Calculations with PBEsol in VASP are used to establish the biaxial strain in the (0001) plane that gives MgZnGe2O6 (R3) a strain normal to the plane of 1.401 %, to within 0.100 %. Calculations are available only at the settings -2, -1, +1 and +2 %.

A first calculation is made at +1 %, with the result -0.630 %.

A value that is too low has been obtained up to this point. Given that a crystal that is stretched in a plane usually gets thinner across it, the next run is made at -2 %. The result is 1.388 %.

The result agrees with the target, 1.401 %, to within the tolerance. The search is therefore stopped.